Sought is a crystal among 11 crystals of space group P-6m2 whose refractive index is 2.00 (within 0.04). Candidates are calculated one after the other with PBEsol, using VASP.

From earlier calculations, the following values of band gap are available for the candidates:

| candidate | band gap (eV) |
|---|---|
| YGaIn2O6 | 1.4 |
| Cs3BrCl2 | 4.5 |
| LuY2ScO6 | 3.0 |
| KSrSiO3F | 2.9 |
| LaScO3 | 1.5 |
| Al2CuAgO4 | 1.2 |
| HfSiO4 | 4.9 |
| SnSiO4 | 2.8 |
| Sc2CuAgO4 | 2.0 |
| Y2ScAlO6 | 3.1 |
| LuGaIn2O6 | 1.4 |

Earlier results for crystals of space group P-6m2 show that those with a larger band gap mostly have a lower refractive index. This was used to guide the choice of candidates.

1. A first calculation for LuY2ScO6 yields 2.06.
2. Too high a value is found, so the search moves to a larger band gap. For Y2ScAlO6, with 3.1 eV, 2.02 is obtained.

The target of 2.00 is met within the tolerance, so this crystal is the one that was looked for.